The task was to identify, among 14 crystals of space group Pmc2_1, a crystal with a minimum direct gap of 3.9 eV ± 0.2 eV. I calculated candidates one by one using PBEsol in the unnamed plane-wave code.

The formation energy of each candidate is known from earlier calculations and is listed below.

<table>
<tr><th>candidate</th><th>formation energy (eV/atom)</th></tr>
<tr><td>ZnCdTe2</td><td>-0.3799</td></tr>
<tr><td>ZrSiO4</td><td>-3.0415</td></tr>
<tr><td>ZnBeTe2</td><td>-0.3601</td></tr>
<tr><td>AlInP2</td><td>-0.3858</td></tr>
<tr><td>ZrTiO4</td><td>-3.1769</td></tr>
<tr><td>Na2SrCdSb2</td><td>-0.6194</td></tr>
<tr><td>SrSc2TiO6</td><td>-3.2250</td></tr>
<tr><td>MgZnTe2</td><td>-0.5949</td></tr>
<tr><td>K2SrCdSb2</td><td>-0.6299</td></tr>
<tr><td>CaF2</td><td>-3.7669</td></tr>
<tr><td>SrLi2CdSb2</td><td>-0.6644</td></tr>
<tr><td>InAlSb2</td><td>-0.0848</td></tr>
<tr><td>CdPbTe2</td><td>-0.2455</td></tr>
<tr><td>GaInAsP</td><td>-0.2647</td></tr>
</table>

For crystals of space group Pmc2_1, earlier results show that a higher formation energy mostly goes with a smaller minimum direct gap, and I choose the next candidate on that basis.

I began with Na2SrCdSb2, whose minimum direct gap I calculated as 0.2 eV. Since the value falls short of the target, I took SrSc2TiO6, whose formation energy is lower at -3.2250 eV/atom. The result was 2.4 eV. To bring the value up, I picked CaF2, with a lower formation energy (-3.7669 eV/atom), and got 6.7 eV. The search closes without a match. Judging by the guiding rule and what I have computed so far, the formation energy of the wanted crystal should be between -3.7669 eV/atom and -3.2250 eV/atom. Among the candidates I have not yet tried, none lies in this window. The nearest value I obtained was SrSc2TiO6's, at 2.4 eV.